## Finding the biaxial strain in the (001) plane that gives Zn6Te3Se2S (Pm) the wanted density

The goal is a density of 5.28 g/cm³, within 0.02 g/cm³, for Zn6Te3Se2S (Pm). The setting to adjust is the biaxial strain in the (001) plane, and each run uses Stillinger-Weber in LAMMPS. For this exercise, the available settings are limited to -3, -1.5, 0, +1.5 and +3 %.

The first run, at -1.5 %, gives 5.41 g/cm³. So far the result is too high, and it is known that stretching a crystal usually lowers its density. The search therefore continues with +1.5 % and obtains 5.22 g/cm³. Taking a straight line through the last two points, the target falls at about +0.6 %. Running at the nearest setting, 0 %, gives 5.32 g/cm³. No setting meets the tolerance. The target of 5.28 g/cm³ lies between the results for 0 % and +1.5 %, two neighbouring settings, but neither is close enough. The closer one is 0 %, with 5.32 g/cm³. A straight line between the two results reaches 5.28 g/cm³ at about +0.6 %.